This section shows how the biaxial strain in the (100) plane needed for a volume per atom of 11.85 Å³ in Co4NiRh2 (Imm2) can be found by calculation. We accept a deviation of 0.02 Å³ and use PBE in the unnamed code. The available settings are limited to -2.4, -1.6, -0.8 and 0 %, and the answer must be sought among these.

The first run, at 0 %, gives 11.98 Å³.

The current value is too high. From physics we expect the following: stretching a crystal usually gives it more volume. Following this, we continue with -0.8 % and obtain 11.86 Å³. The value agrees with the target of 11.85 Å³ within the tolerance, which concludes the search after two runs.